Setting the ionisation energy of MnCdCl4 (single layer) through the choice of biaxial strain in its plane

We look for the biaxial strain in its plane that brings the ionisation energy of MnCdCl4 (single layer) to 7.023 eV, to within 0.006 eV, with r2SCAN calculations run in VASP 6.6.1. Structures were relaxed beforehand with PBEsol. The available settings are 0, +1.2, +2.4 and +3.6 %, and no others.

We start at 0 % and obtain 6.906 eV. Since the first run, at an extreme setting, came out too low, the search can only move in one direction. +2.4 % is next and yields 6.983 eV. From a straight line through the last two points, the target lies at about +3.6 %. At +3.6 %, the nearest available setting, the run gives 7.022 eV. That meets the target 7.023 eV within the tolerance. Search complete after three runs.